Here 8 single layers are checked one at a time for a net spin moment per atom of 0.416 μB, to within 0.030 μB, using r2SCAN in the unnamed plane-wave code. The structures come from an earlier relaxation with PBEsol. We have the density of states near the Fermi level for all candidates from earlier calculations. They are listed here.

```
candidate  DOS within 0.2 eV of the Fermi level (states/eV per atom)
VPd5Br2                                                         0.59
CoPd5Br2                                                        0.81
ZrVTeSe3                                                        0.40
NiPd5Br2                                                        1.20
Mn2SbPSe6                                                       0.23
CrNiS2Br2                                                       0.31
MnCrS2Br2                                                       0.29
NiCuO4                                                          0.33
```

In earlier results for single layers, the net spin moment per atom was mostly smaller where the density of states near the Fermi level was higher. This helps decide which candidate to try. We start with CoPd5Br2 and get 0.545 μB. Since the result is too high, we turn to NiPd5Br2, which has a higher density of states near the Fermi level (1.20 states/eV per atom). It gives 0.415 μB. This crystal meets the target, and we stop.